Question: which of 13 films that contain antimony has an ionisation energy of 4.711 eV, within 0.030 eV? The ionisation energy is calculated for one candidate at a time, with PBEsol in VASP.

Earlier calculations give the mean nearest-neighbour distance of each candidate:

```
candidate         crystal structure                    film  mean nearest-neighbour distance (Å)
Ga4CdSb4S(11-20)                R3m                   4.3 Å                                 2.52
Na6BiSb(11-20)                P-6m2                   5.4 Å                                 3.07
In5SbAs4(100)                 I-4m2                   4.4 Å                                 2.61
In5BiSb4(11-20)                 R3m                   9.3 Å                                 2.83
BaTaSbO6(11-20)                P312                   8.1 Å                                 2.01
Al3Sb2P(100)                   Imm2                   6.3 Å                                 2.46
Ga3In2SbAs4(100)              I-4m2                   8.4 Å                                 2.52
ZnSnSbAs(110)                     –  9 Å, As at the surface                                 2.56
PtSb2(001)                     Pa-3                  12.9 Å                                 2.63
ZnSiSbAs(11-20)                 R3m                   4.1 Å                                 2.37
In3Sb2As(100)                 I-4m2                   6.8 Å                                 2.74
InSb(110)               zinc blende                  13.8 Å                                 2.81
GaBSb2(11-20)                   R3m                   4.0 Å                                 2.31
```

Choice of candidate uses a trend from earlier results: among films that contain antimony, those with a larger mean nearest-neighbour distance mostly have a lower ionisation energy.

Run 1 is Al3Sb2P(100). Result: 5.187 eV. To bring the value down, In5SbAs4(100) is chosen (mean nearest-neighbour distance 2.61 Å, larger). Result: 4.841 eV. The last two results, joined by a straight line, point to a mean nearest-neighbour distance of about 2.67 Å. Taking PtSb2(001), at 2.63 Å, gives 4.625 eV. Search ends without a match. From the results so far and the rule guiding the search, the wanted crystal should have a mean nearest-neighbour distance between 2.61 Å and 2.63 Å, but none of the untried candidates falls in that range. Closest result: PtSb2(001), with 4.625 eV. Total: three runs.